This search goes through 13 crystals of the Cu3Au type to find one with a density of 7.689 g/cm³ within 0.500 g/cm³. Candidates are calculated one by one using PBEsol in VASP 6.6.1.

For every candidate, the mean atomic mass is known beforehand and listed here.

| candidate | mean atomic mass (u) |
|---|---|
| CaHg3 | 160 |
| Ti3Sn | 66 |
| PtRu3 | 125 |
| NbCu3 | 71 |
| TiPt3 | 158 |
| ZnCu3 | 64 |
| Zn3Sn | 79 |
| Pt3Ge | 164 |
| Ca3La | 65 |
| Mn3Al | 48 |
| Ni3Ag | 71 |
| La3In | 133 |
| CaIn3 | 96 |

For crystals of the Cu3Au type, earlier results suggest that the mean atomic mass and the density rise together: a higher mean atomic mass mostly means a higher density. The choice of candidate follows this rule.

The first candidate is Ti3Sn, and its density comes out as 6.277 g/cm³. Too low. We pick Zn3Sn, whose mean atomic mass is higher at 79 u, and obtain 7.501 g/cm³. This is the crystal we were looking for, so the search stops here.